Task: among 12 crystals of space group R3, find one whose mean nearest-neighbour distance is 2.0862 Å, within 0.0200 Å. The mean nearest-neighbour distance comes from PBEsol calculations in the unnamed plane-wave code, done one at a time. For each candidate, the mean atomic mass is already available:

\begin{tabular}{lr}
\hline
candidate & mean atomic mass (u) \\
\hline
Li7NbO6 & 17.0 \\
Co3RuSi4 & 48.8 \\
Ti2FeRuO6 & 34.9 \\
CoNi3Sn4 & 88.7 \\
Ru4Si3C & 62.6 \\
Al4CoNi3 & 42.9 \\
Fe4SiGe3 & 58.7 \\
CoNi3Si4 & 43.4 \\
TaNbAg2O6 & 58.6 \\
CoNi3Ge4 & 65.7 \\
LuY3O6 & 53.8 \\
CaMgSn2O6 & 39.8 \\
\hline
\end{tabular}

Among crystals of space group R3, a higher mean atomic mass mostly goes with a larger mean nearest-neighbour distance, according to earlier results. The search uses this as a guide.

First comes LuY3O6, with a mean nearest-neighbour distance of 2.2032 Å. Since the value is too high, CoNi3Si4 is chosen next for its lower mean atomic mass, 43.4 u. It gives 2.3294 Å. Contrary to the rule of thumb, CoNi3Si4 takes the value away from the target. So the mean atomic mass does not settle everything. The search proceeds. Since the value is too high, Li7NbO6 is chosen next for its lower mean atomic mass, 17.0 u. It gives 1.9189 Å. A straight line through the last two results reaches the target at a mean atomic mass near 27.8 u. Next is Ti2FeRuO6, closest at 34.9 u, which gives 1.9342 Å. That is too low, so the next candidate has a higher mean atomic mass: Al4CoNi3, with 42.9 u. It gives 2.3845 Å. Joining the last two results by a straight line suggests a mean atomic mass of about 37.6 u. CaMgSn2O6, at 39.8 u, is the nearest remaining candidate and gives 2.0763 Å. This is the crystal the search was aiming for.